This search goes through 8 films with (110) faces that contain palladium looking for a net spin moment per atom of 1.962 μB, within 0.050 μB. We run PBE in VASP on one candidate at a time. Earlier calculations already give the mean nearest-neighbour distance of each candidate, listed below.

| candidate | crystal structure | film | mean nearest-neighbour distance (Å) |
|---|---|---|---|
| NiAu2Pd(110) | P4/mmm | 6.2 Å | 2.6637 |
| Fe3Pd2Pt(110) | P4/mmm | 7.7 Å | 2.6055 |
| NiPdPt2(110) | Pmmm | 4.5 Å | 2.6156 |
| Co2PdPt(110) | Pmmm | 6.5 Å | 2.5850 |
| MnCo2Pd(110) | P4mm | 7.8 Å | 2.4487 |
| Ni5Pd2(110) | – | 9 Å, Pd at the surface | 2.4769 |
| FePd(110) | P4/mmm | 9.6 Å | 2.6146 |
| NiPd(110) | P4/mmm | 11.5 Å | 2.5863 |

Previous calculations on films with (110) faces that contain palladium show a pattern: where the mean nearest-neighbour distance is larger, the net spin moment per atom is mostly smaller. This steers our choice.

We began with FePd(110), whose net spin moment per atom comes out at 1.702 μB.

That is too low, so we moved to a crystal with a smaller mean nearest-neighbour distance: NiPd(110), at 2.5863 Å. It gives 0.541 μB.

The result for NiPd(110) moved away from the target, against the rule of thumb, so the mean nearest-neighbour distance is not all that matters. We carry on with the search. Since we fell short, the next candidate is MnCo2Pd(110), whose mean nearest-neighbour distance is smaller at 2.4487 Å. It comes out at 1.935 μB.

That matches the target of 1.962 μB, so this crystal is our answer and the search is done.